**A target minimum direct gap among crystals that contain potassium**

Goal: a minimum direct gap of 1.11 eV (tolerance 0.04 eV) among 9 crystals that contain potassium. Method: PBE in CP2K 2026.2, one candidate per run. The geometries come from a prior relaxation with LDA.

The candidates and their known mean atomic mass are as follows.

\begin{tabular}{lr}
\hline
candidate & mean atomic mass (u) \\
\hline
K2TaNbO6 (R3m) & 45 \\
K2PtS2 (Immm) & 67 \\
K2Se (antifluorite) & 52 \\
K2TaNbO6 (P4/mmm) & 45 \\
K2Pb2Se5 (C2/c) & 99 \\
K2Sn2Se5 (C2/c) & 79 \\
K2Ge2Se5 (C2/c) & 69 \\
KLaTi2O6 (P4/mmm) & 37 \\
K2TaNbO6 (R-3m) & 45 \\
\hline
\end{tabular}

For crystals that contain potassium, earlier results show that a higher mean atomic mass mostly goes with a smaller minimum direct gap, and I choose the next candidate on that basis. My first calculation was for K2TaNbO6 (P4/mmm). It gave 2.04 eV. To bring the value down, I picked K2Sn2Se5, with a higher mean atomic mass (79 u), and got 1.09 eV. The calculation for K2Sn2Se5 gave 1.09 eV, which meets the target of 1.11 eV. The search took two runs.